## Finding a target formation energy among crystals of four elements

My aim was to find a crystal among 15 crystals of four elements with a formation energy of -2.872 eV/atom, allowing a deviation of 0.100 eV/atom. Each candidate was calculated separately with WC in SIESTA 5.4.2. For each candidate, the mean nearest-neighbour distance is known from earlier calculations, as shown in the following table.

| candidate | structure | mean nearest-neighbour distance (Å) |
|---|---|---|
| Ba2LaSbO6 | C2/m | 2.20 |
| Ba2TiSnO6 | P4/mmm | 2.17 |
| Hf3TiNb2N6 | P-3m1 | 2.20 |
| MgCd3Cu2O6 | P3m1 | 2.05 |
| Mg2Zn3Se2S3 | R3m | 2.40 |
| YAl2InN4 | P2/m | 2.15 |
| Sr2TiSnO6 | Fm-3m | 2.13 |
| BaZr2SnO6 | Amm2 | 2.14 |
| ZrHfCN | C2/m | 2.29 |
| SrCaPBr | P4/mmm | 2.93 |
| Pd2Pt2Si3Ge | Pm | 2.44 |
| Zn3CdSeS3 | R3m | 2.36 |
| Al2Ga3InAs6 | P3m1 | 2.49 |
| Cs4NiPdBi4 | C2/m | 3.01 |
| MgCdSi2As4 | I-4 | 2.44 |

Among crystals of four elements, a larger mean nearest-neighbour distance mostly goes with a higher formation energy, according to earlier results. This helped me decide which candidate to try.

I began the search with BaZr2SnO6 and obtained -3.047 eV/atom. The value was too low. I therefore picked Ba2LaSbO6, with a larger mean nearest-neighbour distance of 2.20 Å, and got -2.718 eV/atom. I drew a straight line through my last two results, which reaches the target at a mean nearest-neighbour distance of roughly 2.17 Å. I therefore chose Ba2TiSnO6, whose mean nearest-neighbour distance is 2.17 Å, and got -2.818 eV/atom. This crystal matches the target of -2.872 eV/atom within the tolerance, which ended my search.